**Share of Nb replaced by V as a handle on the shear modulus of Nb6CoRh (Pm-3)**

Let's find, for Nb6CoRh (Pm-3), the share of Nb replaced by V at which the shear modulus is 91.3 GPa, allowing 0.4 GPa either way. The calculations are done with r2SCAN in the unnamed code. Before guessing, remember that the setting can only be 0, 16.7, 50, 83.3 and 100 %, because those are the runs we are able to do.

Starting with 0 %, the result is 90.6 GPa. Because the first run used an extreme setting and undershot, every remaining candidate lies on the same side. Next up is 50 %, and it comes out at 94.6 GPa.

The results at 0 % and 50 % straddle the target. Going to 16.7 %, between them, we get 91.5 GPa. That is within the tolerance, so we stop.